Among crystals that contain chlorine, one crystal with the wanted effective electron mass

One at a time, 9 crystals that contain chlorine are examined with PBEsol in VASP to find a crystal whose effective electron mass comes to 0.279 mₑ, within 0.020 mₑ. For each candidate, the band gap is already known from previous calculations:

```
candidate             band gap (eV)
Na3ZnCl5 (I4/mcm)               3.6
KBr2Cl (P4/mmm)                 1.5
Cs2Mg2I3Cl3 (Pm)                3.7
NaTlCl3 (Fm-3m)                 0.6
Cu4BrCl3 (P-43m)                0.5
CsSnI2Cl (Pmmm)                 1.5
K4HCl3 (Pm-3m)                  3.7
Li2H4BrClO2 (P2_1/m)            5.0
RbK2BiCl6 (Fm-3m)               3.8
```

Among crystals that contain chlorine, previous calculations indicate that a larger band gap usually goes with a larger effective electron mass. This trend informs which candidate to examine next.

Calculated first, Na3ZnCl5 has an effective electron mass of 0.383 mₑ. Since the value is too high, the next candidate should have a smaller band gap. KBr2Cl, with 1.5 eV, gives 0.273 mₑ. This crystal fulfils the requirement, and no further candidates need to be examined.